Searching crystals that contain iron for a wanted maximum zone-centre phonon frequency without LO shift

Target: a maximum zone-centre phonon frequency without LO shift of 302.73 cm⁻¹, within 10.00 cm⁻¹, among 16 crystals that contain iron. Each candidate is calculated separately with PBE in Quantum ESPRESSO. Earlier calculations give the mean nearest-neighbour distance of every candidate, listed below.

| candidate | structure | mean nearest-neighbour distance (Å) |
|---|---|---|
| FeSi | P2_13 | 2.27 |
| FePd3 | Cu3Au type | 2.75 |
| Fe2CoPd | P4/mmm | 2.52 |
| Fe2Ni | antifluorite | 2.38 |
| Fe3Pt | Cu3Au type | 2.64 |
| FeNi2 | I4/mmm | 2.50 |
| FeCo | CsCl type | 2.46 |
| Na2LiFeF6 | P-3m1 | 2.05 |
| Rb2LiFeF6 | P-3m1 | 2.19 |
| FeSbAs | Pmn2_1 | 2.44 |
| FePt3 | Cu3Au type | 2.77 |
| FeCo2Pt | Heusler | 2.55 |
| Cs2LiFeF6 | P-3m1 | 2.22 |
| FeS2 | Pnnm | 2.23 |
| TaFeSb | half-Heusler | 2.58 |
| LiTl2FeF6 | P-3m1 | 2.19 |

Past results on crystals that contain iron point one way. A larger mean nearest-neighbour distance usually comes with a lower maximum zone-centre phonon frequency without LO shift, and that helps decide what to try.

First candidate: TaFeSb. Its maximum zone-centre phonon frequency without LO shift comes out at 267.77 cm⁻¹.

That's too low, so next is a crystal with a smaller mean nearest-neighbour distance: Fe2CoPd, at 2.52 Å. It gives 255.50 cm⁻¹.

With Fe2CoPd, the result moved off target despite its mean nearest-neighbour distance. The search goes on. To raise the value, the next candidate is FeCo, with a smaller mean nearest-neighbour distance of 2.46 Å. Its result is 246.15 cm⁻¹.

Against the rule of thumb, FeCo moved away from the target. Mean nearest-neighbour distance is a guide, not the whole story. Since the result is too low, FeSbAs is taken next, with its smaller mean nearest-neighbour distance of 2.44 Å. It gives 300.30 cm⁻¹.

This crystal fits the target of 302.73 cm⁻¹. The search ends here.